We sought the biaxial strain in the (0001) plane at which the density of SnPbTeS (R3m) reached 7.288 g/cm³ to within 0.005 g/cm³, using PBEsol calculations in GPAW. The available runs covered -1.5, -1, -0.5 and 0 % and no other settings.

Starting at 0 %, we obtained 7.185 g/cm³. So far the value had been too low. As stretching a crystal usually lowers its density, the search continued at -0.5 %, where the result was 7.219 g/cm³.

Following a straight line through the previous two runs to about -1.51 %, we ran at the nearest setting, -1.5 %, and obtained 7.286 g/cm³. That met the target. The final setting was -1.5 %, giving 7.286 g/cm³, after three runs.